## Biaxial strain in the (001) plane required for a target maximum zone-centre phonon frequency without LO shift in ZrTiO4 (I-4m2)

This memo describes a search for the biaxial strain in the (001) plane at which ZrTiO4 (I-4m2) has a maximum zone-centre phonon frequency without LO shift of 641.6 cm⁻¹, within 3.0 cm⁻¹. Each run is a calculation with r2SCAN in the unnamed code. The available settings are limited to -1, 0, +1 and +2 %, and no runs are possible between or beyond them.

We start at +2 %, which gives 619.9 cm⁻¹. The starting setting sat at the edge of what is available, and the value it produced is too low. That leaves only settings on one side. Running +1 % next gives 641.4 cm⁻¹. That result is close enough to 641.6 cm⁻¹, and the search stops.